**Finding the biaxial strain in the (001) plane that gives Al2O3 (Pna2_1) a chosen in-plane stress**

Using PET-OMat-S+D3(BJ) in UPET, we look for the biaxial strain in the (001) plane at which Al2O3 (Pna2_1) has an in-plane stress of -4.81 GPa, give or take 0.90 GPa. The workflow can run calculations only at -2, -1, +1 and +2 %.

The first run, at -2 %, gives -9.03 GPa. The next run uses +1 %. It was chosen because the value so far is too low and because more stretching needs more tensile stress. The result is 4.46 GPa.

The linear estimate from the last two runs is about -1.1 %, so the next run is at -1 %, the nearest available setting. It gives -4.37 GPa. The result is within the tolerance, which ends the search.